Wanted is the pressure at which the exciton binding energy of H4C5 (P2_1/c) comes to 1.347 eV, give or take 0.010 eV. The answer comes from calculations with HSE06+BSE in VASP. The geometries come from an earlier relaxation with HSE06+D3. Results can be obtained at 0, 0.5, 1 and 1.5 GPa only.

The first run is at 0.5 GPa and gives 1.249 eV. The result lies below the target. The direction is not yet known from a single run. A second run at 1 GPa gives 1.164 eV. A linear estimate from the last two runs puts the target at about -0.08 GPa. The closest setting on offer is 0 GPa. It gives 1.352 eV. This lies within the tolerance. The search ends after three runs.

The following table gives all runs in sequence.

| pressure (GPa) | binding energy of the lowest direct exciton (eV) |
|---|---|
| 0.5 | 1.249 |
| 1 | 1.164 |
| 0 | 1.352 |